Tuning the in-plane stress of Y2GeO5 (C2/c) by biaxial strain in the (100) plane

The aim is to find the biaxial strain in the (100) plane at which the in-plane stress of Y2GeO5 (C2/c) reaches 1.264 GPa, within 0.300 GPa. Calculations with PBEsol in VASP are used to answer this. Calculations are available only at -2.4, -1.2, +1.2 and +2.4 %, so the question can be answered only for these settings.

At -1.2 %, the initial calculation yields -1.378 GPa. As the result is too low and more stretching needs more tensile stress, the search moves to +2.4 %. That run gives 2.792 GPa. A linear estimate based on the last two results gives about +1.1 %. At +1.2 %, the nearest available setting, the value is 1.455 GPa. The result is close enough to the target value of 1.264 GPa, so the search ends after three runs.

The runs described above are listed below in the order in which they were carried out.

```
strain (%)  in-plane stress (GPa)
-1.2                       -1.378
2.4                         2.792
1.2                         1.455
```